Which of 15 crystals of three elements has a volume per atom of 10.7 Å³, within 0.8 Å³? We calculate the volume per atom for one candidate at a time, with PBEsol in the unnamed code.

We already know the mean atomic mass for each candidate:

\begin{tabular}{lrr}
\hline
candidate & structure & mean atomic mass (u) \\
\hline
Co2RuSi6 & Immm & 43 \\
FeCo2Ni3 & C2/m & 58 \\
MgCd2Te3 & Cmc2\_1 & 105 \\
NaZnGe & P4/nmm & 54 \\
ZnSiP2 & P-4m2 & 39 \\
MgTiO3 & C2/m & 24 \\
Co2RhRu2 & R3m & 85 \\
Mg3Te2Se & Immm & 68 \\
Ga3BiP2 & P3m1 & 80 \\
SrCuGe3 & Fmm2 & 74 \\
Ga2HgSe2 & C2/m & 100 \\
Y2InN3 & P4/mmm & 56 \\
Mg2Zn3Te5 & R3m & 88 \\
Zr2SnC & P6\_3/mmc & 78 \\
NbWSi4 & F222 & 65 \\
\hline
\end{tabular}

Among crystals of three elements, a higher mean atomic mass mostly goes with a larger volume per atom, as earlier results show. This guides our next pick.

The first candidate is Ga2HgSe2. Its volume per atom comes out as 26.3 Å³. The result lies above the target. The next candidate needs a lower mean atomic mass. We take NaZnGe (54 u) and get 19.9 Å³. We need a lower value, so we move to a lower mean atomic mass. MgTiO3 has 24 u and gives 10.4 Å³. That matches the target of 10.7 Å³, and we stop here after three runs.